For GeSnTe2S2 (Pm), the pressure is varied until the mean nearest-neighbour distance comes to 2.649 Å within 0.002 Å, with each run calculated by PBE+D3(BJ) in GPAW. The available settings are 0, 1.5, 4.5 and 6 GPa, and runs at settings in between are not possible.

The first run, at 0 GPa, gives 2.659 Å.

So far the result is too high. It is known that pressure usually brings the atoms closer together. Following this, the search moves to 4.5 GPa and obtains 2.620 Å.

Next, 1.5 GPa is chosen as the setting nearest to 1.2 GPa, where a straight line through the last two runs meets the target. It gives 2.649 Å.

This lies within the tolerance, so the search ends here.